This part asks at which strain along [111] under uniaxial stress the transverse strain of LaAlO3 (cubic perovskite) comes to 0.42 %, with a tolerance of 0.07 %. To answer this, calculations were run with PET-OMAD-S in UPET 0.3.1. Only a fixed set of settings is available for the runs, namely -3, -1.5, +1.5 and +3 %.

The value at +1.5 %, the first setting tried, is -0.25 %.

The current result is too low. From physics it is known that a crystal that is stretched in one direction usually shrinks across it. Following this, the next run used -1.5 % and gave 0.21 %.

The last two results suggest, using a straight line, that the target lies at about -2.9 %. The run at -3 %, the nearest available setting, gives 0.54 %.

No setting gives a result within the tolerance. The settings -3 % and -1.5 % are next to each other, and the target of 0.42 % falls between their results. Of the two, -3 % comes closest with 0.54 %, and a linear interpolation places the target at roughly -2.5 %.